Density of Si2Sn3 (Cm) as a function of biaxial strain in the (001) plane

The aim is to find the biaxial strain in the (001) plane at which Si2Sn3 (Cm) has a density of 4.73 g/cm³, within 0.01 g/cm³. The density is calculated with SevenNet-0 in SevenNet 0.13.0. Calculations are available only at -3, -2, -1 and 0 %.

We start at 0 %, which gives 4.69 g/cm³.

So far the value is too low. The next setting, −1 %, is chosen on the side indicated by the fact that stretching a crystal usually lowers its density, and it gives 4.73 g/cm³.

This run is within the tolerance, and the search concludes after two runs.